One at a time, 11 crystals with the Heusler structure are examined with PBEsol in the unnamed plane-wave code to find a crystal whose longitudinal speed of sound comes to 4.768 km/s, within 0.100 km/s.

Earlier calculations provide the mean nearest-neighbour distance of each candidate, as listed below.

```
candidate  mean nearest-neighbour distance (Å)
TmInAu2                                  2.980
RuWGe2                                   2.646
Ta2IrW                                   2.758
ZrAlCu2                                  2.672
VRuGe2                                   2.626
MnAlFe2                                  2.425
Ni2AgGe                                  2.547
AlFeCo2                                  2.436
TaFeRu2                                  2.643
GaFeCo2                                  2.441
InFeCo2                                  2.548
```

Among crystals with the Heusler structure, previous calculations indicate that a larger mean nearest-neighbour distance usually goes with a lower longitudinal speed of sound. This trend informs which candidate to examine next.

The search starts with TmInAu2, which gives 2.967 km/s. Too low, then. Moving to a smaller mean nearest-neighbour distance leads to Ta2IrW (2.758 Å), for which the calculation returns 4.784 km/s. The result identifies this crystal as the one sought, which concludes the search.